### Finding the biaxial strain in the (001) plane at which SiGe2Sn3 (Imm2) reaches a target volume per atom

Target: a volume per atom of 28.24 Å³ ± 0.06 Å³ for SiGe2Sn3 (Imm2). Runs with PBEsol in GPAW vary the biaxial strain in the (001) plane until the target is met. Runs are possible only at -2, -1, 0, +1 and +2 %.

Starting at +2 %, the calculation returns 28.50 Å³.

With the value too high, the search turns to +1 %, because stretching a crystal usually gives it more volume. The run gives 28.22 Å³.

The result is close enough to the target of 28.24 Å³. The search stops here.